Finding the pressure at which Al2Ga2Se3S (P3m1) reaches a set lattice parameter c

Task: set the pressure so that the lattice parameter c of Al2Ga2Se3S (P3m1) is 30.2144 Å, within 0.1000 Å. Method: LDA. Program: VASP. The available settings are 0, 1.5, 3 and 6 GPa. No other setting can be run.

Run 1 is at 0 GPa. It gives 31.5568 Å. Result so far: too high. From physics, pressure usually shortens the lattice parameters. The search therefore continues with 3 GPa, which gives 30.2581 Å. This matches 30.2144 Å within the tolerance. The search stops after two runs.